**The density of states near the Fermi level of crystals that contain chlorine: a targeted search**

Which of 10 crystals that contain chlorine has a density of states near the Fermi level of 0.67 states/eV per atom, within 0.02 states/eV per atom? The density of states near the Fermi level was calculated for one candidate at a time with PBE in GPAW 26.7.0. All calculations start from structures relaxed with PBEsol. Each candidate is listed below together with its known mean atomic mass.

```
candidate           mean atomic mass (u)
Fe2NCl (P3m1)                       40.3
Ga2PCl (R-3m)                       51.5
SnPbPCl (R3m)                       98.1
BaZrPCl (R3m)                       73.7
Ni2NCl (P-4m2)                      41.7
K2TaCl6 (Fm-3m)                     52.4
In2SbCl (R-3m)                      96.7
Ti2NCl (P-3m1)                      36.3
V2Sb2P3Cl3 (Pmm2)                   54.5
Fe2Sb2P3Cl3 (Pmm2)                  55.4
```

In earlier results for crystals that contain chlorine, crystals with a higher mean atomic mass have mostly shown a lower density of states near the Fermi level. This observation is used to choose among the candidates.

A first calculation on V2Sb2P3Cl3 yields 0.63 states/eV per atom. As the result falls short of the target, the search moves to a lower mean atomic mass. The next candidate, Ga2PCl (51.5 u), yields 0.34 states/eV per atom. The result for Ga2PCl does not follow the expected trend and moves away from the target. The mean atomic mass is therefore only a partial guide, and further candidates are considered. To raise the result, a candidate with a lower mean atomic mass is needed. Ti2NCl, at 36.3 u, gives 0.73 states/eV per atom. Linear estimate from the last two results: a mean atomic mass of about 38.6 u. The closest remaining candidate is Fe2NCl, at 40.3 u. It gives 0.67 states/eV per atom. Since the value is within the tolerance, this crystal is identified as the one sought, and no further candidates need to be examined.